For RhRu2 (Cmcm), what biaxial strain in the (100) plane gives a density of 13.119 g/cm³ within 0.020 g/cm³? Calculations with PBEsol, done in VASP, will tell us. The calculations can only be run at the following settings: -3, -2, -1 and 0 %.

Our first calculation is at 0 %. The result is 12.643 g/cm³. The result so far is too low. Since stretching a crystal usually lowers its density, the next setting should lie on the side that corrects this, so we ran -2 %, which gave 12.974 g/cm³. Assuming the result changes linearly through the last two runs, the target lies at about -2.9 %. Using the nearest possible setting, -3 %, we obtain 13.124 g/cm³. That is close enough to the target of 13.119 g/cm³, and no further runs were needed. In total the search took three runs.

The next table gathers the runs from this section in the sequence in which they were done.

| strain (%) | density (g/cm³) |
|---|---|
| 0 | 12.643 |
| -2 | 12.974 |
| -3 | 13.124 |